Selection of a crystal by Young's modulus from crystals of space group Cm

Among 11 crystals of space group Cm, a crystal with a Young's modulus of 272 GPa, within 10 GPa, was sought. Candidates were calculated one after another with MACE-MPA-0 in MACE 0.3.16.

The following table gives the volume per atom of the candidates, as found in earlier calculations.

```
candidate	volume per atom (Å³)
Si5Ge3C2	16.245
Ta3Nb2VN3	13.204
Si4GeSn2PbO16	10.133
HfTi2Nb3CN5	10.740
MgHgS2	25.115
Ti4SiGe3	17.204
NiPd6PtSi4Ge4	15.289
BaSr3I4O2	33.990
Sc2Ge2Te5	29.768
Rb6AlGaO6	20.711
AlGa2Sb2As	27.738
```

Since earlier results for crystals of space group Cm had mostly paired a larger volume per atom with a lower Young's modulus, this relation was used to pick the next candidate.

Sc2Ge2Te5 was calculated first and gave 47 GPa.

The value lay below the target. Ta3Nb2VN3, with a smaller volume per atom of 13.204 Å³, was calculated next and gave 272 GPa.

This crystal met the tolerance, and the search stopped after two runs.